Finding a crystal with a specified elastic constant C11 among crystals that contain bromine

Which of 8 crystals that contain bromine reaches an elastic constant C11 of 67.94 GPa, within 3.00 GPa? We answer by computing candidates in turn with PET-OMAD-S+D3(BJ) in UPET. Earlier calculations give the mean nearest-neighbour distance of each candidate, as listed below.

| candidate | mean nearest-neighbour distance (Å) |
|---|---|
| Rb2GeSnBr6 (P4/mmm) | 2.940 |
| SrCaAsBr (P4/mmm) | 2.993 |
| WPBr (R3m) | 2.472 |
| Zn2BrN (P3m1) | 2.062 |
| Zn2PBr (R3m) | 2.331 |
| CuBr (zinc blende) | 2.390 |
| LiBr (rock salt) | 2.653 |
| Mg4AsBr5 (P-62m) | 2.590 |

The choice of candidates follows a trend in earlier results for crystals that contain bromine. There, a larger mean nearest-neighbour distance mostly comes with a lower elastic constant C11.

Our first candidate, WPBr, yields 193.51 GPa.

Since the value is above the target, we try SrCaAsBr, with a larger mean nearest-neighbour distance of 2.993 Å. This gives 66.11 GPa.

The target, 67.94 GPa, is thus met by this crystal. In total the search took two runs.